At which biaxial strain in the plane normal to [111] does the band gap of PbTe (rock salt) reach 0.96 eV, to within 0.02 eV? Calculations with r2SCAN in the unnamed plane-wave code answer the question. The available runs cover -2.5, -2.08, -1.67, -1.25, -0.83, -0.42 and 0 % and nothing in between.

At 0 %, the first calculation yields 1.09 eV. An extreme setting was tried first, and the result was too high. The settings on the far side of it do not exist, so the search turns to -0.42 %. This run gives 1.02 eV. A straight line through the last two runs reaches the target at about -0.78 %. The nearest available setting is -0.83 %, which gives 0.96 eV. This lies close enough to the target to end the search.